Our task is to find the biaxial strain in the (001) plane for which the maximum atomic spin moment of TiCrCN (Cm) comes to 1.532 μB, allowing a deviation of 0.008 μB. The calculations are done with PBEsol in Quantum ESPRESSO. The calculations can only be run at the following settings: -1.5, -0.75, 0, +0.75 and +1.5 %.

To start, we try 0 %, which gives 1.490 μB. The result lies below the target, but from a single run the right direction is unknown. A run at -1.5 % gives 1.409 μB. A straight line through the last two runs reaches the target at about +0.78 %. The nearest available setting is +0.75 %, which gives 1.529 μB. The value is within the tolerance, which completes the search after three runs.

The next table gathers the runs from this section in the sequence in which they were done.

| strain (%) | max. spin moment of an atom (μB) |
|---|---|
| 0 | 1.490 |
| -1.5 | 1.409 |
| 0.75 | 1.529 |